This study searches for the pressure that brings the density of Al10WMo (P312) to 5.17 g/cm³, to within 0.03 g/cm³, using PET-OMat-S calculations in UPET 0.3.1. Only the settings 0, 4, 8 and 16 GPa were available for the runs.

The first run, at 0 GPa, gives 4.94 g/cm³. At this point the result is too low. It is known that pressure raises the density. This points the search toward 4 GPa, where the value is 5.07 g/cm³. A linear estimate from the last two results places the target near 7.1 GPa, so the next run is at 8 GPa, the closest available setting. It yields 5.19 g/cm³. This meets the target of 5.17 g/cm³ within the tolerance, so the search stops after three runs.